A wanted density among crystals of three elements

Among 11 crystals of three elements, the one with a density of 10.3 g/cm³, within 0.2 g/cm³, is sought. The density is calculated for one candidate at a time, with SevenNet-0 in SevenNet. For each candidate, the mean atomic mass is known in advance. The values are as follows.

<table>
<tr><th>candidate</th><th>structure</th><th>mean atomic mass (u)</th></tr>
<tr><td>NbSiO4</td><td>Cmmm</td><td>30.83</td></tr>
<tr><td>Ni4SiGe</td><td>P-6m2</td><td>55.91</td></tr>
<tr><td>ZrReSi</td><td>P-62m</td><td>101.84</td></tr>
<tr><td>SiSn3O8</td><td>P3</td><td>42.68</td></tr>
<tr><td>HfTi6N7</td><td>C2/m</td><td>40.27</td></tr>
<tr><td>SrEuS2</td><td>P4/mmm</td><td>75.93</td></tr>
<tr><td>GaIn3P4</td><td>P-43m</td><td>67.26</td></tr>
<tr><td>AlHO2</td><td>Pnma</td><td>15.00</td></tr>
<tr><td>AlPO4</td><td>P2_1</td><td>20.33</td></tr>
<tr><td>La3LuO6</td><td>R-3</td><td>68.77</td></tr>
<tr><td>Nb2CN</td><td>Pnnm</td><td>52.96</td></tr>
</table>

The choice is guided by earlier results for crystals of three elements. In these, a higher mean atomic mass mostly went with a higher density.

The search begins with HfTi6N7. It gives 6.7 g/cm³. This is too low. So a crystal with a higher mean atomic mass is taken next: SrEuS2, with 75.93 u. It gives 4.7 g/cm³. The rule of thumb fails for SrEuS2. Its result lies further from the target. The mean atomic mass alone is not enough. The search proceeds. To raise the value, ZrReSi (mean atomic mass 101.84 u, so higher) is tried: 10.3 g/cm³. This crystal meets the requirement. The search is finished after three runs.